Which of 15 crystals of space group Cm has a maximum zone-centre phonon frequency without LO shift of 365 cm⁻¹, within 20 cm⁻¹? The maximum zone-centre phonon frequency without LO shift is calculated for one candidate at a time, with PET-MAD-S 1.6 in UPET.

Earlier calculations give the bulk modulus for every candidate. These values are listed here.

| candidate | bulk modulus (GPa) |
|---|---|
| GaInAsN | 88.09 |
| In4BiSbP2 | 48.43 |
| Al2GaSb2P | 58.75 |
| Al2GaIn2N5 | 176.30 |
| InB5N6 | 247.87 |
| Li4Cu3Au3Ge2 | 77.61 |
| YAl3In4N8 | 154.62 |
| W2Si3Ge | 192.61 |
| In8AsP7 | 63.44 |
| HfW2MoSi5 | 195.46 |
| TaWSi3Ge | 168.80 |
| GaIn5As3N3 | 86.94 |
| Cu5TeS4 | 85.07 |
| Mg2ZnCdSe4 | 50.59 |
| AlIn4P5 | 67.23 |

Guide for this search: among crystals of space group Cm, those with a higher bulk modulus mostly have a higher maximum zone-centre phonon frequency without LO shift. This comes from earlier results. The search starts with HfW2MoSi5, which gives 407 cm⁻¹. The value is too high, so the search moves to a lower bulk modulus. W2Si3Ge has 192.61 GPa, and its result is 423 cm⁻¹. W2Si3Ge went the wrong way. So the bulk modulus alone does not decide the result. The search continues. To bring the result down, the search picks a crystal with a lower bulk modulus: Al2GaIn2N5 (176.30 GPa). It gives 747 cm⁻¹. Unexpected: Al2GaIn2N5 ends up further from the target. The bulk modulus is not the whole story. The search continues. Since the value is too high, we try Li4Cu3Au3Ge2, which has a lower bulk modulus of 77.61 GPa. Result: 297 cm⁻¹. By a straight line through the last two points, the target lies at a bulk modulus of about 92.52 GPa. The next pick is GaInAsN (88.09 GPa), which gives 574 cm⁻¹. That is too high. Next comes a crystal with a lower bulk modulus: Cu5TeS4, at 85.07 GPa. It gives 346 cm⁻¹. The target was 365 cm⁻¹. This crystal meets it. No further candidates are needed.